At which strain along [11-20] under uniaxial stress does the band gap of ZnGeO3 (R3c) reach 2.79 eV, within 0.01 eV? I answer this question with MVS calculations in VASP 6.6.1. For the structures themselves I relied on a prior relaxation with r2SCAN. I can only run the calculation at the following settings: -2, -1, 0, +1 and +2 %.

I start with a run at 0 % and obtain 2.92 eV. The value is too high. With only one run I cannot tell in which direction to move, so I try +2 % next and obtain 2.79 eV. The result is close enough to the target, so I end the search after two runs.